**Selection among crystals of space group P2_1 by band gap**

Which of 8 crystals of space group P2_1 has a band gap of 0.89 eV, within 0.10 eV? Candidates were calculated one after another with PBE in the unnamed plane-wave code.

Earlier calculations provide the volume per atom for every candidate, as given below.

```
candidate  volume per atom (Å³)
BeH2                        8.7
BeCdS4                     19.0
C                           5.7
Bi2Te2O                    29.6
Sc2NF3                     13.8
Hf2O3                      13.4
MgO                        12.2
HfO2                       12.1
```

In earlier results for crystals of space group P2_1, those with a larger volume per atom were mostly found to have a smaller band gap, and the candidates were selected accordingly.

For Sc2NF3, the first candidate, the calculated band gap is 3.03 eV. Next, BeCdS4 was chosen for its larger volume per atom of 19.0 Å³, since the previous value was too high. It yields 1.73 eV. With the value above the target, we turned to Bi2Te2O, whose volume per atom is larger at 29.6 Å³, giving 0.89 eV. No other candidates were needed, because this crystal meets the target of 0.89 eV within the tolerance.